The minimum optical phonon frequency of TiSi (Cmmm) as a function of biaxial strain in the (010) plane: search for the target value

At which biaxial strain in the (010) plane does the minimum optical phonon frequency of TiSi (Cmmm) come to 159 cm⁻¹, within 3 cm⁻¹? This is answered by PET-OMat-S calculations carried out in UPET. Runs are restricted to 0, +1.5, +3 and +4.5 %, and no other settings can be used.

A first run is made at 0 %, giving 144 cm⁻¹. A result below the target was obtained at the very first setting, which lay at one end of the range. Only one direction was therefore left open, and +3 % was run next, giving 182 cm⁻¹. A linear estimate from the last two runs puts the target near +1.2 %. At +1.5 %, the closest setting available, 161 cm⁻¹ is obtained. This result lies within the tolerance of the target value, so no further runs were made.

A complete list of the runs, in chronological order, is given below.

| strain (%) | min. optical phonon at Γ (cm⁻¹) |
|---|---|
| 0 | 144 |
| 3 | 182 |
| 1.5 | 161 |